**The transverse speed of sound of crystals of three elements: finding a match to a target**

Among 12 crystals of three elements, one with a transverse speed of sound of 2.8 km/s, within 0.1 km/s, is sought. Candidates are calculated one at a time with PET-OMat-S in UPET 0.3.1. The table lists the volume per atom of each candidate from earlier calculations.

| candidate | volume per atom (Å³) |
|---|---|
| Ge6Te5Se (Cm) | 27.67 |
| ZrAl2Sn (Pmm2) | 20.37 |
| FeNi4Pd2 (C2/m) | 12.12 |
| Ti5MoN6 (C2/m) | 9.69 |
| RbBiO3 (cubic perovskite) | 16.33 |
| Ta2Nb3N5 (C2) | 11.05 |
| ZrWN2 (P-6) | 11.89 |
| Ti2AlW (P4/mmm) | 16.29 |
| SrLi2Ga (R-3m) | 24.64 |
| Al3AsP2 (P-4m2) | 21.72 |
| CoNiPt2 (R-3m) | 13.51 |
| TaAl2Ni (I4/mmm) | 14.85 |

Earlier results for crystals of three elements show that those with a larger volume per atom mostly have lower values of transverse speed of sound. This guides the choice. Calculated first, TaAl2Ni gives 1.8 km/s. The value is too low, so Ti5MoN6 is tried next for its smaller volume per atom of 9.69 Å³. It gives 4.9 km/s. Through the last two results, a straight line meets the target near a volume per atom of 13.19 Å³. CoNiPt2, with 13.51 Å³, is closest of those left and gives 2.4 km/s. A straight line through the last two results puts the target at a volume per atom of about 12.90 Å³. Of the crystals left, FeNi4Pd2 comes nearest (12.12 Å³), and it gives 2.8 km/s. FeNi4Pd2 gives 2.8 km/s, which meets the target.